The question now is at which biaxial strain in the (001) plane the in-plane stress of Si3SnO8 (Pmmm) reaches 5.980 GPa, to within 1.000 GPa. I answer it with rigid-ion Morse calculations in LAMMPS. For this question I work with the settings -2, -1, +1 and +2 % only, because those are the ones at which a run can be done.

I begin at -2 %, which gives -15.105 GPa.

The value so far is too low. Since more stretching needs more tensile stress, I move to +1 %, which gives 6.568 GPa. This is near enough to 5.980 GPa, and the search is finished.